### Searching over pressure for a target mean nearest-neighbour distance in TiSi2GeO8 (P-1)

At which pressure does the mean nearest-neighbour distance of TiSi2GeO8 (P-1) come to 1.771 Å, within 0.001 Å? I answered this with PET-OMAD-S calculations in UPET. The settings are limited to 0, 4, 8, 12 and 16 GPa, so any run has to use one of them.

I began with a run at 0 GPa and got 1.794 Å. At this point the result was too high. It is known that pressure usually brings the atoms closer together, and that told me which side to search on. The next setting was 4 GPa, with a result of 1.788 Å. The last two runs put the target at about 15.3 GPa on a straight line. At 16 GPa, the nearest available setting, I got 1.771 Å. With 1.771 Å at 16 GPa, the target of 1.771 Å is met. The search took three runs.